Target: a lattice parameter a of 5.21 Å ± 0.03 Å. Candidates: 11 crystals of space group P-31c that contain fluorine. Method: PBE+U, VASP, one candidate per run. Below is the known mean atomic mass of every candidate.

```
candidate  mean atomic mass (u)
SrVTlF6                   50.77
CaTlFeF6                  46.03
NaMgFeF6                  24.13
MgNiAgF6                  33.87
VCdCuF6                   37.88
GaNiAgF6                  38.92
LiCrCdF6                  31.70
VCdAuF6                   52.70
CaZnNiF6                  30.90
VCdAgF6                   42.80
LiCrPdF6                  31.04
```

Within crystals of space group P-31c that contain fluorine, the mean atomic mass and the lattice parameter a have so far tended to rise together, those with a higher mean atomic mass mostly having a larger lattice parameter a. This informs the selection.

VCdCuF6 is calculated first, giving a lattice parameter a of 5.44 Å.

This is too high, so a crystal with a lower mean atomic mass is taken next: LiCrCdF6, with 31.70 u. It gives 5.19 Å.

This crystal meets the target of 5.21 Å, which concludes the search after two runs.